For ZrTiO4 (P-4m2), the pressure is sought at which the mean nearest-neighbour distance equals 1.979 Å within a tolerance of 0.001 Å. The calculations use PBEsol in Quantum ESPRESSO. At settings other than 0, 3, 6 and 12 GPa, no runs could be done.

The first run, at 0 GPa, gives 1.983 Å. The current result is too high, and pressure usually brings the atoms closer together. This fixes the side on which the next setting is chosen. At 6 GPa the calculation gives 1.979 Å. With this value the tolerance is met, and the search is complete.